Finding a crystal with a wanted substitution energy among antimony-doped crystals

Among 14 antimony-doped crystals, which has a substitution energy of 2.5 eV? We accept a deviation of 0.2 eV. The substitution energy comes from r2SCAN calculations in VASP, one candidate at a time.

We already know the changes in volume per atom from earlier calculations. They are:

| candidate | crystal structure | defect | change in volume (%) |
|---|---|---|---|
| Al4GaInAs6 | C222 | Sb-doped, cell of 24 atoms | 2.227 |
| SiGeSn2 | R3m | Sb-doped, cell of 28 atoms | 0.231 |
| Si5Ge2Sn | P3m1 | Sb-doped, cell of 32 atoms | 1.601 |
| Ni3Si | Cu3Au type | Sb-doped, cell of 32 atoms | 2.636 |
| Si2SnN4 | Pm | Sb-doped, cell of 28 atoms | 1.689 |
| Hf3SiO8 | Immm | Sb-doped, cell of 48 atoms | 2.857 |
| Ir2P | antifluorite | Sb-doped, cell of 24 atoms | 3.502 |
| Mg2ZnO3 | P-3m1 | Sb-doped, cell of 36 atoms | 5.804 |
| Si7Ge9 | P3m1 | Sb-doped, cell of 48 atoms | 1.174 |
| Si4GeC3 | Amm2 | Sb-doped, cell of 32 atoms | 1.259 |
| LiInSe2 | I4_1/amd | Sb-doped, cell of 32 atoms | 1.663 |
| BaTiB2O6 | R-3 | Sb-doped, cell of 40 atoms | 2.926 |
| NbO | Pm-3m | Sb-doped, cell of 24 atoms | 2.357 |
| ZnSnP2 | I-42d | Sb-doped, cell of 32 atoms | 0.685 |

A guide for antimony-doped crystals: when the change in volume per atom is larger, the substitution energy is mostly higher. Earlier results show this.

1. The first candidate is Sb-doped SiGeSn2. Its substitution energy comes out as 0.1 eV.
2. That is too low. So we take a crystal with a larger change in volume per atom: Sb-doped Si2SnN4, at 1.689 %. It gives 6.3 eV.
3. A straight line through the last two results puts the target at a change in volume per atom of about 0.795 %. The closest remaining candidate is Sb-doped ZnSnP2, at 0.685 %. It gives 1.4 eV.
4. The last two results, joined by a straight line, point to a change in volume per atom of about 0.910 %. Nearest among the remaining crystals is Sb-doped Si7Ge9, with 1.174 %. Its result is 1.2 eV.
5. With Sb-doped Si7Ge9, the value moved away from the target. So the change in volume per atom does not settle the result by itself. We keep searching. Since the value is too low, the next candidate has a larger change in volume per atom. That is Sb-doped LiInSe2, with 1.663 %. Its result is 2.4 eV.

The target was 2.5 eV, and this crystal meets it. We stop after five runs.